We look for the biaxial strain in the (0001) plane at which Hf2Ta3V2C7 (R3m) has a density of 12.250 g/cm³, within 0.030 g/cm³. The runs use PBEsol in Quantum ESPRESSO 7.5. Admissible settings: -1.2, 0, +1.2 and +2.4 %. No intermediate values can be computed.

A first calculation at 0 % returns 12.069 g/cm³. The current result is too low. It is known that stretching a crystal usually lowers its density. The search therefore moves to −1.2 %, which yields 12.254 g/cm³. The tolerance is met, so no further run is needed. By interpolation between the runs, 12.250 g/cm³ lies at about −1.17 %.